A density of states near the Fermi level of 0.8 states/eV per atom, with a tolerance of 0.1 states/eV per atom, is to be found among 9 crystals of four elements. Each candidate is calculated separately with WC in GPAW 26.7.0. Geometries were taken from a previous relaxation with PBE+D3(BJ). Values of mean atomic mass are known in advance for all candidates and are shown below.

| candidate | mean atomic mass (u) |
|---|---|
| Sc2Bi2As3I3 (C2/m) | 111 |
| WMoP2I2 (P-6m2) | 99 |
| Pt2TeSe2S (Pm) | 118 |
| ScNbP2Cl2 (P-6m2) | 45 |
| TaSnSe2S2 (P-6m2) | 87 |
| TaReSe2S2 (P-6m2) | 98 |
| ScNbAs2Cl2 (P-6m2) | 60 |
| ScNbSb2Cl2 (P-6m2) | 75 |
| ReMoSe2S2 (P3m1) | 84 |

The choice was guided by a trend seen in earlier results for crystals of four elements: a higher mean atomic mass mostly comes with a lower density of states near the Fermi level. The first candidate is WMoP2I2, for which a density of states near the Fermi level of 0.6 states/eV per atom is obtained. As the result is below the target, ScNbSb2Cl2 was chosen next for its lower mean atomic mass (75 u). This gives 0.8 states/eV per atom. A value of 0.8 states/eV per atom is found for ScNbSb2Cl2, which meets the target. Two runs were made.